Our target is a volume per atom of 10.00 Å³ for Ge3N4 (Fd-3m), within 0.01 Å³. We vary the strain along [110] under uniaxial stress and calculate each setting with PET-OMAD-S in UPET. At present the workflow accepts just the settings -1, 0, +1 and +2 %.

At 0 %, the first calculation yields 9.94 Å³.
The last run leaves the value too low. It is known that stretching a crystal usually gives it more volume. Accordingly, the next run takes +1 %, giving 10.00 Å³.
This is within the tolerance, so the search ends.